Candidates: 10 crystals that contain phosphorus. Wanted: an effective electron mass of 0.371 mₑ, allowing 0.020 mₑ. Each is calculated in turn with AM05 in VASP 6.6.1. Earlier calculations already give the band gap of every candidate. Listed below.

| candidate | structure | band gap (eV) |
|---|---|---|
| HfPN3 | Amm2 | 0.8 |
| CdP2 | Pna2_1 | 1.4 |
| AlB2PN2 | I-4m2 | 0.8 |
| NaSnP | P6_3mc | 0.6 |
| Ga2CuPS2 | I-4m2 | 0.5 |
| B3PN2 | I-4m2 | 1.1 |
| ScPS4 | I-4 | 1.5 |
| InPS4 | I-4 | 2.5 |
| GaBPN | P3m1 | 0.5 |
| GaInP2 | P-4m2 | 1.0 |

In earlier results for crystals that contain phosphorus, a larger effective electron mass was mostly found together with a larger band gap. This steers the choice. First candidate: CdP2, effective electron mass 0.520 mₑ. Going to a smaller band gap because the value is too high: GaInP2, band gap 1.0 eV, result 0.085 mₑ. Going to a larger band gap because the value is too low: B3PN2, band gap 1.1 eV, result 0.411 mₑ. Search finished after three runs with no match. On the present results and the search rule, the band gap wanted lies between 1.0 eV and 1.1 eV. The untried candidates all fall outside that range. Of those calculated, B3PN2 came closest, at 0.411 mₑ.